Suppose we need the density of NaYZr2O6 (Amm2) to be 4.87 g/cm³, to within 0.01 g/cm³. At which pressure does that happen? Calculations with r2SCAN+D3(BJ) in the unnamed plane-wave code can tell us. Before you choose, check which settings are available. The calculations exist only for 0, 1.5, 3 and 6 GPa.

As a first run, we take 0 GPa. This gives 4.68 g/cm³.

So far the value is too low. Since pressure raises the density, the next setting should lie on the side this points to, so we try 1.5 GPa. It gives 4.73 g/cm³.

Next, we draw a straight line through the last two points. It meets the target near 5.7 GPa, so we run at 6 GPa, the closest setting, and get 4.87 g/cm³.

This result is close enough to the target of 4.87 g/cm³, and the search stops here after three runs.